**Matching a wanted Debye temperature within crystals that contain tantalum: a computational search**

Among 11 crystals that contain tantalum, we look for a Debye temperature of 558.12 K, allowing 10.00 K. Candidates are calculated one after another with r2SCAN in VASP.

For each candidate, the volume per atom is already known from earlier calculations:

```
candidate  structure  volume per atom (Å³)
Ta2VN3           R32                  10.1
TiTaRu2      Heusler                  15.1
ZrTaSi2       P4/mmm                  18.1
TaMo3C4        Pm-3m                  10.6
K2TaNbO6       Fm-3m                  12.8
Ta4NbMo         C2/m                  17.7
ZrTaC2        P4/mmm                  12.0
TiTaSi2       P4/mmm                  16.7
TaSi2         P6_422                  14.4
TaC        rock salt                  11.1
TaP          WC type                  15.8
```

In earlier results for crystals that contain tantalum, candidates with a larger volume per atom were mostly those with a lower Debye temperature. This informs which one we try next. Starting with Ta4NbMo, we obtain a Debye temperature of 277.81 K. The result is below the target. Next is ZrTaC2, with a smaller volume per atom of 12.0 Å³, giving 649.92 K. The last two results point, on a straight line, to a volume per atom of about 13.4 Å³. The nearest remaining crystal is K2TaNbO6, with 12.8 Å³, giving 664.18 K. The result for K2TaNbO6 breaks the rule of thumb, a reminder that the volume per atom is not the only factor. The search continues. To bring the value down, the search moves to a larger volume per atom and takes TiTaRu2 (15.1 Å³), which gives 365.69 K. A linear estimate from the last two points suggests a volume per atom near 13.6 Å³. Of those left, TaSi2, at 14.4 Å³, comes closest and yields 558.40 K. This crystal fits the search, and no further candidates need to be checked.